We looked for a crystal among 11 crystals that contain silicon whose mean nearest-neighbour distance is 2.3028 Å, within 0.0200 Å, calculating one candidate at a time using PBEsol in GPAW 26.7.0.

The table below gives the mean atomic mass of each candidate, which is known beforehand.

| candidate | mean atomic mass (u) |
|---|---|
| Hf2Si4Ge3C3 (P3m1) | 60.27 |
| Si2Ge7Sn3 (Cm) | 76.73 |
| Cu4SiCS6 (C2) | 40.55 |
| CoPtRuSi6 (I4mm) | 58.18 |
| VWSi2Ge2 (Amm2) | 72.70 |
| ZrHf3Si4 (Pmm2) | 92.38 |
| Sc2SiGe (Amm2) | 47.66 |
| NiPdPt2Si4 (Pm) | 83.45 |
| NiPdSiGe (Pm) | 66.46 |
| TaMoSi2 (R-3m) | 83.27 |
| HfTi7Si8 (Pm) | 46.14 |

For crystals that contain silicon, previous calculations suggest a simple rule: where the mean atomic mass is higher, the mean nearest-neighbour distance is mostly larger. The next candidate is picked accordingly. First in line is Hf2Si4Ge3C3. Its mean nearest-neighbour distance is 2.1333 Å. Too low, so we looked for a higher mean atomic mass. The choice is Si2Ge7Sn3, whose mean atomic mass is 76.73 u, and the result is 2.4865 Å. A straight-line estimate through the last two results lands at a mean atomic mass of about 68.17 u. Since NiPdSiGe, at 66.46 u, is closest among the rest, it was run next and gave 2.3580 Å. The search aimed at 2.3028 Å and ends here without a hit. The results so far, together with the rule used to choose candidates, put the mean atomic mass of the wanted crystal between 60.27 u and 66.46 u. No untried candidate lies in that window. Of the crystals computed, NiPdSiGe came closest, with 2.3580 Å.